## The pressure needed for a given volume per atom of Fe2PdPt (Cmmm)

The question here is at which pressure the volume per atom of Fe2PdPt (Cmmm) reaches 13.11 Å³, within 0.02 Å³. Calculations with PBEsol in CP2K 2026.2 answer it. One thing to be aware of is that the setting cannot be varied freely. Runs are possible at 0, 2, 4, 6 and 8 GPa and at no other values.

Starting at 0 GPa, the value is 13.47 Å³.

The current result is too high, and pressure lowers the volume per atom. Putting those two together, the next setting to try was 4 GPa. It gave 13.23 Å³.

A linear estimate from the last two runs suggests 6.0 GPa. I ran the nearest available setting, 6 GPa, and got 13.11 Å³.

This is close enough to the target of 13.11 Å³, and the search ends after three runs.

Here are the same runs again as a table, in the order they were done.

```
pressure (GPa)  volume per atom (Å³)
0                              13.47
4                              13.23
6                              13.11
```